Finding the pressure that gives Sr2NbBiO6 (I4/m) a chosen band gap

What pressure gives Sr2NbBiO6 (I4/m) a band gap of 3.35 eV, within 0.01 eV? HSE06@PBE calculations in GPAW 26.7.0 provide the answer. Before these calculations, all structures had been relaxed with PBEsol. Calculations are available only at 0, 2.5, 5 and 7.5 GPa.

The first result, at 7.5 GPa, is 3.29 eV. Too low at the end of the range: the first run leaves only one side to search. Running 2.5 GPa next gives 3.40 eV. The last two runs, joined by a straight line, point to about 4.8 GPa. At 5 GPa, the nearest available setting, the value is 3.35 eV. That is close enough to 3.35 eV. The search needed three runs in all.